Finding the biaxial strain in its plane that gives MoO3 (single layer) a chosen ionisation energy

At what biaxial strain in its plane does the ionisation energy of MoO3 (single layer) reach 8.609 eV, within 0.010 eV? We answer this with calculations using PBEsol in Quantum ESPRESSO. Only the following settings are available for runs: -2, -1, 0, +1 and +2 %.

A first calculation at 0 % yields 8.490 eV.

This is too low, and one run cannot tell us which way to go. A second run at -1 % gives 8.427 eV.

The linear estimate from the last two runs is about +1.9 %. The nearest setting we can use is +2 %, and it yields 8.609 eV.

That is within the tolerance, and the search is complete.